To find the strain along a shortest lattice vector under uniaxial stress that brings the band gap of MoTe2 (single layer) to 1.17 eV (within 0.01 eV), I ran a series of LDA calculations in FLEUR. All geometries had been relaxed with PBEsol before I ran these calculations. Runs are only possible at 0, +1.2, +2.4 and +4.8 %, so I'll stick to those.

First I tried 0 %. That gives 1.21 eV.

With the first run placed at one end of the range of settings and its result too high, all remaining candidates lie on a single side. Among them, +1.2 % comes next, and it gives 1.17 eV. That is within the tolerance, so I stopped there.